# Search over strain along [110] under uniaxial stress for a chosen uniaxial stress of TiCu (P4/nmm)

At which strain along [110] under uniaxial stress does the uniaxial stress of TiCu (P4/nmm) reach -1.348 GPa, within 0.200 GPa? I answer this with PET-OMat-S calculations in UPET. Only the following settings can be used for a run: -1.5, -0.75, +0.75 and +1.5 %.

The first run, at +0.75 %, gives 1.128 GPa. So far the result has been too high. More stretching needs more tensile stress, which is why I chose -0.75 % for the next run. The result was -1.276 GPa. That is within the tolerance, so the search stops here.